Screening crystals that contain cobalt for a required density of states near the Fermi level

We look among 12 crystals that contain cobalt for one with a density of states near the Fermi level of 0.50 states/eV per atom, to within 0.03 states/eV per atom. Each candidate is calculated separately with PBE in GPAW 26.7.0.

The table below lists the mean nearest-neighbour distance of each candidate, taken from earlier calculations.

```
candidate	structure	mean nearest-neighbour distance (Å)
AlCoCuRh	F-43m	2.542
TiAlCoAg	P4mm	2.582
Fe2CoNi	Cmcm	2.429
Al6CoPt	P-6m2	2.469
Co2PdSi6	P-3m1	2.317
MnFe2Co	P4mm	2.448
CoRh	P3m1	2.531
TiAlCoCu	P4mm	2.526
LaCoSO2	Pmm2	2.096
CoPt3Ge4	Pm	2.454
TiCoNiCu	P4mm	2.503
Co2NiPt	I4/mmm	2.567
```

For crystals that contain cobalt, previous results indicate that the density of states near the Fermi level mostly rises with the mean nearest-neighbour distance: a larger mean nearest-neighbour distance tends to mean a higher density of states near the Fermi level. The choice of candidate follows this trend.

1. The first candidate is Co2PdSi6, and its density of states near the Fermi level comes out at 0.25 states/eV per atom.
2. The result falls short, so we pick CoRh, with a larger mean nearest-neighbour distance of 2.531 Å. Its result is 1.37 states/eV per atom.
3. The last two results, joined by a straight line, indicate a mean nearest-neighbour distance of about 2.365 Å. The next candidate is therefore Fe2CoNi, whose mean nearest-neighbour distance of 2.429 Å is closest, and the calculation gives 0.85 states/eV per atom.

Where this leaves us: the wanted crystal should have a mean nearest-neighbour distance no lower than 2.317 Å and no higher than 2.429 Å. No candidate left untried meets that condition, so the search is closed after three runs. The best result was 0.25 states/eV per atom, obtained for Co2PdSi6.